The goal is a strain normal to the plane of 1.1 % for Ge2Sb2Te5 (P-3m1), within 0.1 %. We vary the biaxial strain in the (0001) plane and calculate each setting with rev-vdW-DF2 in CP2K 2026.2. We can run the calculations only at -1, -0.5, +0.5 and +1 %.

We begin with -0.5 %, which gives 0.5 %.

With the value too low, we turn to -1 %, because a crystal that is stretched in a plane usually gets thinner across it. This run gives 1.0 %. This meets the target of 1.1 % within the tolerance, which ends the search after two runs.